This section determines the biaxial strain in the (001) plane for which LaTaO4 (Cmc2_1) has a band gap of 3.45 eV, with a tolerance of 0.02 eV. The calculations were done with Quantum ESPRESSO at the PBE level. Settings other than -1.5, 0, +1.5 and +3 % cannot be run.

The search starts at −1.5 %, with a result of 3.60 eV.

The first run used a setting at one end of the range, and its result was too high. Only settings on one side of it remain, so 0 % is run next. It gives 3.45 eV.

Result: 0 %, with 3.45 eV. The target of 3.45 eV is met after two runs.